# Films that contain selenium: selection by electron affinity

Question: which of 14 films that contain selenium has an electron affinity of 3.406 eV, within 0.040 eV? The electron affinity is calculated with HSE03 in VASP, one candidate at a time. Structures: relaxed with PBEsol prior to the calculations reported here. For each candidate, the band gap from earlier calculations is as follows.

```
candidate          crystal structure                    film  band gap (eV)
Ge2SnSe2S(11-20)                P3m1                   7.9 Å           1.13
Sn2SeS(110)                        –   8 Å, S at the surface           1.01
Pb4SeS3(11-20)                  R-3m                  10.5 Å           0.33
MgHg2SeS2(100)                 I-4m2                   8.4 Å           1.72
Pb3SeS2(10-10)                 P-3m1                  11.0 Å           1.15
Zn5TeSe2S2(100)                 Imm2                   8.0 Å           2.30
Ag2Se(100)                P2_12_12_1                   9.0 Å           1.76
SnSe(110)                  rock salt                  12.6 Å           0.60
CdPbSeS(11-20)                   R3m                   8.2 Å           1.78
CdHgSeS(11-20)                   R3m                   4.2 Å           2.21
Cd2SeS(11-20)                      –  8 Å, Se at the surface           2.60
GaCu2BSe4(100)                   I-4                  10.8 Å           0.72
Pb5TeSe2S2(11-20)               R-3m                   8.6 Å           1.48
Mg2SeS(11-20)                   R-3m                   9.4 Å           1.76
```

Trend for films that contain selenium from earlier results: larger band gap, mostly smaller electron affinity. The search follows this trend.

Mg2SeS(11-20) is taken first. Result: 3.538 eV.

The value is above the target. The next candidate, CdPbSeS(11-20), has a larger band gap (1.78 eV) and gives 3.415 eV.

With a deviation from 3.406 eV inside the tolerance, this crystal is the one sought.